**A search over pressure for a target lattice parameter a of SiO2 (P3_121)**

The question here is which pressure gives SiO2 (P3_121) a lattice parameter a of 4.7981 Å, within 0.0100 Å. We calculate the lattice parameter a with Vashishta, using LAMMPS 22 Jul 2025. The calculations are possible at 0, 2, 4 and 8 GPa and at no other setting.

The search starts at 0 GPa, where the result is 4.9588 Å. So far the result is too high. We know that pressure usually shortens the lattice parameters. This points to 2 GPa, which yields 4.8733 Å. From a linear estimate based on the last two runs, we expect the target near 3.8 GPa. We run at 4 GPa, the closest available setting, and obtain 4.7991 Å. This lies within the tolerance of the target, so the search ends after three runs.